The aim was an in-plane stress of −0.485 GPa for RbGeI3 (R3m), within 0.090 GPa, by varying the biaxial strain in the (10-10) plane. Calculations used PBEsol in VASP 6.6.1. Only -3, -1.5, +1.5 and +3 % are available as settings for the runs.

At +1.5 %, the result is 0.388 GPa. It is known that more stretching needs more tensile stress. The result so far was too high, so the next setting was −3 %. This gave −1.154 GPa.

The linear estimate is −1.0 %. The nearest setting we can use is −1.5 %. It gives −0.516 GPa. The target was −0.485 GPa, and this result is within the tolerance. The search ended after three runs.